Aim: to find the biaxial strain in the (001) plane at which the minimum optical phonon frequency of ZrH (P4_2/mmc) reaches 166 cm⁻¹, within 1 cm⁻¹. Method: PET-MAD-S 1.6 calculations in UPET. Calculations can be carried out at the following settings only: -0.8, 0, +0.8 and +1.6 %.

At 0 % the first result is 156 cm⁻¹. Below target, direction unknown. Second run at −0.8 %: 165 cm⁻¹. This meets the target of 166 cm⁻¹ within the tolerance, and the search stops here.